Here's the question. We have 16 crystals of three elements. Which one has a maximum zone-centre phonon frequency without LO shift of 397.48 cm⁻¹, within 30.00 cm⁻¹? We calculate the maximum zone-centre phonon frequency without LO shift with AM05 in SIESTA, one candidate at a time.

The table below shows the mean nearest-neighbour distance for each candidate. We have these from earlier calculations.

```
candidate              mean nearest-neighbour distance (Å)
ZnCd3Se4 (Cmmm)                                       2.66
YGaP2 (P-4m2)                                         2.49
NiCu2Ag (P4/mmm)                                      2.57
GeSnO4 (Cmmm)                                         1.95
Ca3ZnF8 (Cmmm)                                        2.26
Pb2TeSe (P3m1)                                        3.03
HfPtGe (half-Heusler)                                 2.65
GaCuO2 (P6_3/mmc)                                     1.89
Si2Ge3Sn (I-4m2)                                      2.47
SrHfN2 (R-3m)                                         2.34
MgGeN2 (R3m)                                          1.89
La4Bi3Sb (Pm-3m)                                      3.27
Ca3PbO (Pm-3m)                                        2.61
MgSiSb2 (P3m1)                                        2.63
Sn3Te2Se (P-3m1)                                      3.09
Al2NiRh (Heusler)                                     2.54
```

Here is a useful trend. Among crystals of three elements, when the mean nearest-neighbour distance is larger, the maximum zone-centre phonon frequency without LO shift is mostly lower. Earlier results show this. We follow it. The first run is Ca3PbO, and it gives 285.46 cm⁻¹. Too low. So next we want a smaller mean nearest-neighbour distance. That's Si2Ge3Sn, at 2.47 Å. It gives 386.42 cm⁻¹. So this is the crystal we were looking for.